We search for the biaxial strain in the (001) plane that sets the band gap of SiO2 (rutile) to 6.03 eV within 0.03 eV. Each run uses WC in FLEUR. The crystal structures were relaxed beforehand with PBEsol. Calculations are available only at -3, -2, -1 and 0 %.

At 0 %, the first calculation yields 5.47 eV. At the edge of the available range, the first setting gives a value below the target. The search is thus restricted to one side. Setting -1 % is tried next and yields 5.64 eV. A straight line through the last two runs reaches the target near -3.3 %. The nearest available setting is -3 %. It gives 6.01 eV. It matches 6.03 eV within the tolerance. The search ends after three runs.